# Dependence of the surface energy of YGa3 (Cu3Au type) on thickness of a film with (111) faces

The question addressed here is at which thickness of a film with (111) faces the surface energy of YGa3 (Cu3Au type) comes to 0.917 J/m² within 0.004 J/m². Calculations with r2SCAN in VASP provide the answer. Calculations are available only at the settings 7.3, 9.7, 12.2 and 14.6 Å.

Starting at 12.2 Å, the calculation returns 0.925 J/m².

The result lies above the target. Since one run alone does not indicate the direction, a second run follows at 14.6 Å, giving 0.916 J/m².

This is within the tolerance, and the search ends after two runs.